### Bulk modulus of Pd (fcc) as a function of share of Pd replaced by Ir

The aim was to find the share of Pd replaced by Ir at which the bulk modulus of Pd (fcc) reached 224 GPa, within 8 GPa. This was answered with PET-OMAD-S calculations in UPET 0.3.1. Only the settings 0, 25, 50, 75 and 100 % were available for the runs.

The run at 0 % came first and gave 206 GPa. With the first run already at the end of the available settings and its result too low, only one side was left to search. The run at 50 % followed and gave 277 GPa. Since the target fell between the runs at 0 % and 50 %, 25 % was tried next and gave 226 GPa. This met the target of 224 GPa: at 25 %, the value was 226 GPa, after three runs.